The aim here is to find the pressure at which the band gap of KNbCu2Se4 (Ama2) comes to 1.30 eV, within 0.01 eV. Each step is a PBE calculation run in VASP. Since calculations could be done at 0, 1, 2 and 4 GPa only, the question must be answered among these values.

At 0 GPa, the starting point, the result is 1.44 eV. Too high at the outermost setting: the remaining candidates all lie on one side. Moving to 2 GPa, we obtain 1.37 eV.

From a straight line through the two latest points, the target should lie at roughly 4.0 GPa. A run at 4 GPa, the nearest setting to this, yields 1.30 eV. The result is therefore acceptable and no further runs are needed.